## Finding the biaxial strain in the (001) plane that gives LiInTeSe (I2_12_12_1) a chosen volume per atom

The task was to set the biaxial strain in the (001) plane so that LiInTeSe (I2_12_12_1) had a volume per atom of 29.903 Å³, within 0.030 Å³. Calculations with MACE-MPA-0 in MACE 0.3.16 answered it. The available settings were -0.75, 0, +0.75 and +1.5 %. No others could be used.

First we tried 0 %. That gave 30.113 Å³.

The current value was too high. The next step followed from the fact that stretching a crystal usually gives it more volume. We chose -0.75 %. It gave 29.918 Å³.

The target was 29.903 Å³, and this result fell within the tolerance. The search ended.